Exercise: setting the lattice parameter c of PdO (P4_2/mmc) by changing the share of O replaced by Se

Using PBEsol in VASP, we search for the share of O replaced by Se at which the lattice parameter c of PdO (P4_2/mmc) equals 5.71 Å within 0.05 Å. The settings you can choose from are 0, 25, 50, 75 and 100 %, and nothing in between can be run.

At 0 %, the first calculation gives 5.34 Å. With 25 %, the next run gives 5.73 Å. This is the only direction left, because the first run used the last setting at one end of the range and its value was too low. The result is within the tolerance, and the search is finished after two runs.